For SiGe15 (P3m1) we seek the biaxial strain in the (0001) plane that brings its volume per atom to 23.41 Å³, allowing a tolerance of 0.08 Å³. The calculations are run with PET-OMAD-S in UPET. The settings at which a run can be made are -2.4, -1.2, 0, +1.2 and +2.4 %, and none besides.

We begin at 0 % and obtain 22.57 Å³. It is known that stretching a crystal usually gives it more volume. With the present result too low, that points us towards +2.4 %, and the calculation there gives 23.44 Å³. This meets the target of 23.41 Å³ within the tolerance, and the search ends after two runs.